We ask which of 8 crystals that contain silicon has a density of 4.75 g/cm³, within 0.20 g/cm³, and calculate the density one candidate at a time with PBE in the unnamed plane-wave code.

We start from the mean atomic mass, which the table gives for each candidate.

```
candidate              mean atomic mass (u)
Mn2Al2CoNiSi2 (P-4m2)                 42.20
Ti2SiC (Pmmn)                         33.96
Si5GePb2 (Cm)                         78.43
Ni2SiGe (Pmc2_1)                      54.53
ZrSiS (P4/nmm)                        50.46
SiGe5Pb4 (Imm2)                      122.00
Zr4Pd3PtSi2Ge2 (Pm)                   90.06
SiPb11 (P1)                          192.27
```

Earlier results for crystals that contain silicon show that those with a higher mean atomic mass mostly have a higher density. This guides the choice of candidates.

The search starts with Ti2SiC and yields 4.23 g/cm³. Since the value lies below the target, we choose a higher mean atomic mass and calculate ZrSiS (50.46 u), which gives 4.89 g/cm³. This crystal meets 4.75 g/cm³, and the search concludes.